Goal: a density of states near the Fermi level of 0.901 states/eV per atom for FeCoCuPd (Pmmm), within 0.005 states/eV per atom, by varying the biaxial strain in the (001) plane. All runs use PBEsol in GPAW. Runs are possible only at -3, -1.5, 0, +1.5 and +3 %.

Run 1 at 0 %: 0.828 states/eV per atom. This is too low, and one run does not show which way to go, so a second run is made at +1.5 %. It gives 0.858 states/eV per atom. Drawing a straight line through the last two runs puts the target at about +3.6 %. The run at +3 %, nearest to it, gives 0.900 states/eV per atom. The result lies within the tolerance of the target, and the search stops after three runs.

All runs from the steps above are collected here in the order of execution.

| strain (%) | DOS within 0.2 eV of the Fermi level (states/eV per atom) |
|---|---|
| 0 | 0.828 |
| 1.5 | 0.858 |
| 3 | 0.900 |